### AlN (wurtzite): finding the share of N replaced by As that gives the wanted heat capacity at 300 K

We look for the share of N replaced by As at which the heat capacity at 300 K of AlN (wurtzite) reaches 21.21 J/(K·mol of atoms), within 0.30 J/(K·mol of atoms), and answer this with r2SCAN calculations in VASP. At present the workflow accepts just the settings 0, 16.7, 66.7, 83.3 and 100 %.

Our first run uses 66.7 % and returns 20.14 J/(K·mol of atoms). Too low so far. To learn which way to go, we add a run at 100 %, which gives 22.00 J/(K·mol of atoms).

By a linear estimate, the target lies at about 86 %. The run at 83.3 %, the nearest available setting, gives 21.14 J/(K·mol of atoms). This falls within the tolerance, which completes the search in three runs.